The question here is at which pressure the volume per atom of Ti3V2N5 (R-3m) reaches 8.981 Å³, to within 0.030 Å³. We answer it with PET-MAD-S 1.6 calculations in UPET 0.3.1. Any answer must be taken from the settings that can actually be run, which are 0, 5, 10, 15 and 20 GPa.

Starting at 0 GPa, the result is 9.164 Å³. The current value is too high. It is known that pressure lowers the volume per atom, so 5 GPa is the sensible next step. The run at 5 GPa gives 9.002 Å³. That is close enough to the target of 8.981 Å³, and the search stops after two runs.